## The uniaxial strain along z at which PbSe (rock salt) reaches a target band gap

At which uniaxial strain along z does the band gap of PbSe (rock salt) reach 0.41 eV, within 0.02 eV? r2SCAN calculations in the unnamed code answer this. Runs are possible at -4.93, 0, +1.87 and +3.59 %, and at no other setting.

At 0 %, the first calculation yields 0.66 eV.
The value is too high. A single run cannot show the direction, so a second run at +3.59 % follows and gives 0.74 eV.
The value drifts away from the target, so we switch to −4.93 %. The result is 0.40 eV.
We accept this result, since it falls within the tolerance around the target 0.41 eV. The search ends after three runs.